**Lattice parameter a of ZnSnO2 (P4mm) as a function of pressure**

Which pressure gives ZnSnO2 (P4mm) a lattice parameter a of 3.8805 Å within 0.0010 Å? Calculations with SevenNet-l3i5+D3(BJ) in SevenNet 0.13.0 answer this. Calculations are available only at 0, 0.5, 1, 1.5 and 2 GPa.

Starting from 0 GPa gives 3.8963 Å. Because pressure usually shortens the lattice parameters, a value that is too high points to 1 GPa as the next setting. That run gives 3.8853 Å. The last two runs, joined by a straight line, point to about 1.44 GPa. At 1.5 GPa, the nearest setting available, the result is 3.8800 Å. With the result this close to 3.8805 Å, within the tolerance, no further runs are needed. The search took three runs.